Out of 11 films that contain tellurium, the goal is one with an electron affinity of 4.023 eV, within 0.040 eV. Candidates are calculated one after another with PBE+D3(BJ) in VASP. The crystal structures were relaxed beforehand with PBEsol, not with the method used for these values.

From earlier calculations we already know the band gap of each candidate:

\begin{tabular}{lrrr}
\hline
candidate & crystal structure & film & band gap (eV) \\
\hline
KNaLi2Te2(110) & Pmma & 7.0 Å & 1.780 \\
ZnCdTe2(110) & I-42d & 11.1 Å & 1.556 \\
CdTe(10-10) & P3\_121 & 17.0 Å & 0.589 \\
Be2Cd3TeS4(100) & I-4m2 & 3.9 Å & 1.314 \\
Cd3Te2Se(100) & I-4m2 & 4.5 Å & 1.793 \\
ZnHg2Te2Se(100) & Imm2 & 4.4 Å & 1.253 \\
Cd5TeSeS3(11-20) & R3m & 8.5 Å & 1.468 \\
ZnCd2Te3(11-20) & P3m1 & 9.0 Å & 1.601 \\
ZnTe(10-10) & wurtzite & 3.7 Å & 2.204 \\
InTe(010) & C2/m & 6.7 Å & 0.170 \\
GaCuTeS(11-20) & R3m & 4.0 Å & 1.700 \\
\hline
\end{tabular}

Earlier results for films that contain tellurium show that those with a larger band gap mostly have a smaller electron affinity. That is a useful guide when choosing the next candidate.

The first candidate is ZnTe(10-10), and its electron affinity comes out at 3.097 eV. That is too low, so the next candidate should have a smaller band gap: ZnHg2Te2Se(100), with 1.253 eV. It gives 3.797 eV. We are below the target, so I chose CdTe(10-10), which has a smaller band gap (0.589 eV). The calculation gives 4.004 eV. So this crystal is the one, found after three runs.